We search 13 crystals of four elements for a Young's modulus of 73.34 GPa, within 9.00 GPa. Candidates are calculated one by one with MACE-MPA-0 in MACE. From earlier calculations, the candidates have these volumes per atom:

```
candidate          volume per atom (Å³)
LiLa3Au2O6 (C2/m)                 19.20
Li2ZnSeO (P4/mmm)                 13.19
HfSiSn2O8 (C2)                    21.97
CaCoSO (Cmcm)                     16.25
Ba2LaNbO6 (Fm-3m)                 16.90
AlGa3In4N8 (P3m1)                 13.76
InBiSbAs (R3m)                    28.31
Hf2TiCN2 (I4mm)                   11.27
Cd4TeSeS2 (C2/m)                  23.53
Rb3KSeS4 (R3m)                    35.13
LaYTa2O8 (C2)                     13.35
CrAlMoC (P6_3mc)                  12.16
LaScTa2Se8 (Cm)                   28.01
```

Earlier results on crystals of four elements show volume per atom and Young's modulus moving in opposite directions in most cases. So a larger volume per atom points to a lower Young's modulus. We start with CrAlMoC, which gives 250.01 GPa. Since the value is too high, the next candidate has a larger volume per atom. That is Cd4TeSeS2, with 23.53 Å³. Its result is 59.29 GPa. With a straight line through the last two results, we expect the target near a volume per atom of 22.69 Å³. We take HfSiSn2O8 (21.97 Å³) and get 28.01 GPa. With HfSiSn2O8, the value moved away from the target. So the volume per atom does not settle the result by itself. We keep searching. Since the value is too low, the next candidate has a smaller volume per atom. That is LiLa3Au2O6, with 19.20 Å³. Its result is 71.95 GPa. This is the crystal we looked for.